**Search over pressure for a target mean nearest-neighbour distance in Zr (hcp)**

For Zr (hcp), we searched for the pressure at which the mean nearest-neighbour distance equals 3.08 Å to within 0.01 Å, using PET-OMAD-S as implemented in UPET. The setting can take only the values 0, 2, 4 and 8 GPa, and no other values were available for the calculations.

A first run at 4 GPa gives 3.11 Å. At this point the value is too high. It is known that pressure usually brings the atoms closer together. Following this, we chose 8 GPa, which gives 3.08 Å. With this, the target of 3.08 Å is met within the tolerance, and the search is finished after two runs.